Selecting among crystals that contain oxygen by density

The aim is to identify one of 11 crystals that contain oxygen with a density of 10.55 g/cm³, accurate to 0.20 g/cm³, and PET-OMAD-S+D3(BJ) calculations in UPET are carried out candidate by candidate.

The mean atomic mass of every candidate is already known and is listed in the following table.

| candidate | mean atomic mass (u) |
|---|---|
| Sr2HfTiO6 (I4/m) | 50 |
| TiO2 (I4_1/amd) | 27 |
| ZrHfO4 (Pca2_1) | 56 |
| Zr3HfO8 (Pmm2) | 48 |
| Ta3SbO10 (Pm) | 59 |
| HfO2 (P2_1/c) | 70 |
| AgNO2 (Imm2) | 38 |
| LaSc2GaO6 (R3) | 39 |
| SiGeO4 (P2_1/c) | 27 |
| GeSn3O8 (P312) | 46 |
| SiO2 (C2/c) | 20 |

Since earlier results for crystals that contain oxygen show that those with a higher mean atomic mass mostly have a higher density, the mean atomic mass of each candidate offered a guide to where its density would lie.

The first calculation, for Sr2HfTiO6, returns 6.70 g/cm³. Since the target is undershot, the next candidate is HfO2, whose mean atomic mass is higher at 70 u, and it returns 10.51 g/cm³. The crystal thus satisfies the requirement, and the search concluded after two runs.